Searching crystals that contain vanadium for a given density

We seek, among 12 crystals that contain vanadium, a crystal whose density is 12.783 g/cm³, to within 0.200 g/cm³. Candidates are calculated one after another with PBEsol in the unnamed plane-wave code. The table below lists the mean atomic masses of the candidates, which are already known.

```
candidate,structure,mean atomic mass (u)
VMoN2,Pnnm,44
TaVO4,P-4m2,49
VAu2,Immm,148
VWO4,Cmmm,50
NbVIr2O8,Pmmm,55
TaV2WC4,C2/m,64
V6GeSn,Pm-3,62
TiTaVC3,I4mm,53
VIrRuGe,P4mm,104
VSbO4,I-4m2,39
VWC2,P-4m2,65
HfV3C4,Pm-3m,47
```

In earlier results for crystals that contain vanadium, the mean atomic mass and the density mostly rise together, so a higher mean atomic mass points to a higher density. This rule informs the choice. Starting with NbVIr2O8, we obtain 8.514 g/cm³. The result falls short of the target. We therefore turn to VIrRuGe, whose mean atomic mass of 104 u is higher. Its value is 12.763 g/cm³. This value is close enough to the target of 12.783 g/cm³. The search among the crystals ends here.